Among 12 crystals of four elements, the aim is a band gap of 3.55 eV within 0.10 eV. Candidates are calculated one after another with mBJ in VASP 6.6.1. Geometries come from an earlier relaxation with r2SCAN.

Known values of mean atomic mass for all candidates:

| candidate | structure | mean atomic mass (u) |
|---|---|---|
| SiGe2SnO8 | Imm2 | 35.0 |
| Mg6ZnCdS8 | P-1 | 36.3 |
| Cd2HgTe2Se | P3m1 | 126.6 |
| MgZn2SeS2 | I-4m2 | 49.7 |
| Rb2AgBiCl6 | Fm-3m | 70.0 |
| BaHfGa2O6 | P4/mmm | 55.1 |
| ZrSi2GeO8 | P-1 | 29.0 |
| Ba2LiReO6 | Fm-3m | 56.4 |
| ZrSnPb2O6 | Pm | 72.0 |
| Hf2Sn2SeS7 | Cm | 74.8 |
| Zn4CdSeS4 | Cm | 58.1 |
| YInCd2O5 | P6_3/mmc | 56.5 |

Earlier results for crystals of four elements show that those with a higher mean atomic mass mostly have a smaller band gap. This guides the choice of candidates. First comes Hf2Sn2SeS7, whose band gap comes out as 1.00 eV. With the value below the target, ZrSi2GeO8 is tried next for its lower mean atomic mass of 29.0 u. The result is 4.16 eV. A straight line through the last two results puts the target at a mean atomic mass of about 37.8 u. Of the candidates left, Mg6ZnCdS8 comes nearest (36.3 u), and it gives 2.98 eV. The last two results, joined by a straight line, point to a mean atomic mass of about 32.8 u. Taking SiGe2SnO8 (35.0 u), the closest remaining, gives 3.64 eV. That is close enough to 3.55 eV, so the search stops after four runs.